The search covers 9 crystals of space group R-3m, with a Fermi velocity of 3.7 ×10⁵ m/s, within 0.1 ×10⁵ m/s, as the aim. One candidate at a time is calculated with PW91 in GPAW. The crystal structures had been relaxed beforehand with PBEsol. The candidates and their known mean atomic mass are these:

\begin{tabular}{lr}
\hline
candidate & mean atomic mass (u) \\
\hline
TiZn & 56.62 \\
MgCoO2 & 28.81 \\
TiMo3 & 83.93 \\
Hg2TeS & 140.21 \\
TiCuO2 & 35.85 \\
LiVO2 & 22.47 \\
LiTiO2 & 21.70 \\
HfTi & 113.18 \\
Ga2TeS & 74.78 \\
\hline
\end{tabular}

Earlier results for crystals of space group R-3m show that those with a higher mean atomic mass mostly have a higher Fermi velocity. The choice of candidate follows this rule. First, MgCoO2 is calculated, giving 1.4 ×10⁵ m/s. The result is too low, which points to a higher mean atomic mass. The next candidate is therefore Ga2TeS, with a mean atomic mass of 74.78 u, and it gives 8.5 ×10⁵ m/s. A straight line through the last two results puts the target at a mean atomic mass of about 43.70 u. Of the crystals left, TiCuO2 comes nearest, at 35.85 u, and gives 3.0 ×10⁵ m/s. This result is too low, so a crystal with a higher mean atomic mass is taken next: TiZn, with a mean atomic mass of 56.62 u. It gives 3.7 ×10⁵ m/s. This crystal matches the target, and the search ends here.